## Finding the strain along [1-100] under uniaxial stress that sets the volume per atom of ZrWMo4N6 (P3m1)

The question is at which strain along [1-100] under uniaxial stress the volume per atom of ZrWMo4N6 (P3m1) reaches 10.45 Å³, within 0.02 Å³. Calculations with r2SCAN in VASP 6.6.1 answer it. Runs are available only at -3, -1.5, 0, +1.5 and +3 %.

The first run, at +3 %, gives 10.53 Å³.

The last result was too high. The next setting was chosen on the side indicated by a known effect. That effect is that stretching a crystal usually gives it more volume. With +1.5 %, the value is 10.45 Å³. No further runs are needed. The tolerance is met.